Which of 14 crystals that contain antimony has a bulk modulus of 44 GPa, to within 3 GPa? The bulk modulus is obtained candidate by candidate from PET-OMat-S calculations in UPET. The mean nearest-neighbour distance of every candidate is known from earlier calculations and is given in the following table.

| candidate | structure | mean nearest-neighbour distance (Å) |
|---|---|---|
| Co2Pt2SnSb | R3m | 2.628 |
| Ca2Sn2Pb3Sb | P-4m2 | 3.429 |
| Ga3In2Sb3As2 | Cm | 2.629 |
| GaB2Sb2As | P3m1 | 2.271 |
| In2AuSb3 | Cc | 2.748 |
| GaSbO4 | C2/m | 1.929 |
| In4SbP2N | Pmm2 | 2.429 |
| Al3Ga3Sb2N4 | Cm | 2.080 |
| InBSbAs | P3m1 | 2.296 |
| AlGa3Sb2P2 | Fmm2 | 2.492 |
| AlGa3SbAsP2 | Pmm2 | 2.454 |
| AlCdSbSe | R3m | 2.579 |
| FeNiSb | half-Heusler | 2.541 |
| AlGa2In3Sb6 | C2 | 2.754 |

Among crystals that contain antimony, a larger mean nearest-neighbour distance has in earlier results mostly gone together with a lower bulk modulus, and the selection follows this relation. The first candidate is InBSbAs, with a bulk modulus of 60 GPa. This is too high, so a crystal with a larger mean nearest-neighbour distance is taken next: In4SbP2N, whose mean nearest-neighbour distance is 2.429 Å. It gives 56 GPa. Following a straight line through the two most recent results leads to a mean nearest-neighbour distance near 2.828 Å. The next candidate is therefore AlGa2In3Sb6, at 2.754 Å, giving 40 GPa. By a linear estimate, the target corresponds to a mean nearest-neighbour distance of about 2.673 Å. Ga3In2Sb3As2, whose mean nearest-neighbour distance of 2.629 Å is nearest among the remaining candidates, yields 44 GPa. With its result inside the tolerance, this crystal is the one sought, and no further candidates are examined.